## Selecting from crystals that contain lithium by band gap

Target: a band gap of 1.9 eV, within 0.1 eV, among 9 crystals that contain lithium. Candidates are run one by one with LDA in GPAW 26.7.0. All crystal structures had first been relaxed with PBEsol. Known mean atomic masses of the candidates:

| candidate | structure | mean atomic mass (u) |
|---|---|---|
| RbLiTa2O6 | P4/mmm | 55.03 |
| KLiHgTe2 | I-4m2 | 100.37 |
| Li2P2C | I4/mmm | 17.57 |
| Li3BiO4 | Pmn2_1 | 36.72 |
| Li8SO3 | Pm-3m | 11.30 |
| LiMnAs | P4/nmm | 45.60 |
| CaLiTl2 | F-43m | 113.94 |
| LiIn2Cu | F-43m | 75.03 |
| LiAgSnN2 | P-4m2 | 52.31 |

Guide for crystals that contain lithium, from earlier results: a higher mean atomic mass mostly comes with a smaller band gap.

The first candidate is LiMnAs. Its band gap comes out at 0.0 eV. Too low. Next comes Li2P2C, with a lower mean atomic mass of 17.57 u, giving 0.9 eV. Too low, so next is Li8SO3, with its lower mean atomic mass (11.30 u). It comes out at 3.2 eV. After three runs, the search stops without a result. The results so far and the rule behind the search put the mean atomic mass of the wanted crystal between 11.30 u and 17.57 u. No untried candidate lies in that range. The closest result was Li2P2C, with 0.9 eV.